The task is to find a crystal with a band gap of 8.606 eV, within 0.200 eV, among 17 crystals that contain fluorine. Calculations run one by one with HSE06@PBE in GPAW. Structures come from an earlier relaxation with PBEsol.

Already available for all candidates: the mean atomic mass.

| candidate | structure | mean atomic mass (u) |
|---|---|---|
| Na4TlBrF4 | R-3m | 45.22 |
| LiTaF6 | R-3 | 37.73 |
| Be3CdF8 | C2/m | 24.29 |
| Li4ClF3 | Pm-3m | 15.03 |
| PbF2 | fluorite | 81.73 |
| BaF2 | Pnma | 58.44 |
| Cs3RbF4 | Pm-3m | 70.02 |
| Cs4ClF3 | Pm-3m | 78.01 |
| RbNaMgF4 | P4/mmm | 29.82 |
| LiMgF3 | cubic perovskite | 17.65 |
| BeF2 | fluorite | 15.67 |
| K3TeF | Pm-3m | 52.78 |
| CsNaGeF6 | F-43m | 38.06 |
| AlTlF4 | C2/c | 51.23 |
| KHF2 | I4/mcm | 19.53 |
| Rb2HgF4 | I4/mmm | 63.93 |
| Cs2Pb2Br3F3 | Pmm2 | 97.69 |

Among crystals that contain fluorine, a higher mean atomic mass mostly goes with a smaller band gap. This is known from earlier results. The search uses it to pick candidates.

The first candidate is PbF2. Its band gap comes out as 5.688 eV.

Too low. So the next pick has a lower mean atomic mass. AlTlF4, with 51.23 u, gives 5.374 eV.

The result for AlTlF4 moved away from the target, against the rule of thumb. The mean atomic mass is not all that counts. The search goes on. Since the result was too low, the next candidate needed a lower mean atomic mass. I chose LiMgF3, with 17.65 u, and got 8.014 eV.

The value is too low, so the search moves to a lower mean atomic mass. Li4ClF3 has 15.03 u, and its result is 9.297 eV.

The result is above the target. BeF2 has a higher mean atomic mass (15.67 u) and is tried next. It gives 8.562 eV.

The target was 8.606 eV. This crystal meets it. No further candidates are needed.